Which of the crystals that contain oxygen has the wanted density?

Among 11 crystals that contain oxygen, we look for one with a density of 9.770 g/cm³, within 0.200 g/cm³. The density is calculated with SevenNet-0 using SevenNet, for one candidate after another. Each candidate's mean atomic mass is known in advance. The values are as follows.

```
candidate,mean atomic mass (u)
TiPbSeO2 (P4/mmm),73.2
Sr2NbSbO6 (P4/mmm),48.6
SnSiO4 (P2_12_12),35.1
Al3GaO6 (R3),24.7
HfRuPb2O6 (C2/m),79.0
NaNbO3 (Cmcm),32.8
Ca3SiO (Imma),32.9
KLiMn2O4 (Pmm2),27.5
Ba2ZrTiO6 (Pmm2),51.0
YTaO4 (I4_1md),55.6
TiCoO3 (R-3),31.0
```

Since earlier results for crystals that contain oxygen show that a higher mean atomic mass mostly goes with a higher density, we can use the mean atomic mass to guide the choice. First we calculate KLiMn2O4 and obtain 3.609 g/cm³. That is too low, so the next candidate should have a higher mean atomic mass: HfRuPb2O6, at 79.0 u. It gives 9.820 g/cm³. That is close enough to 9.770 g/cm³, and the search ends with this crystal.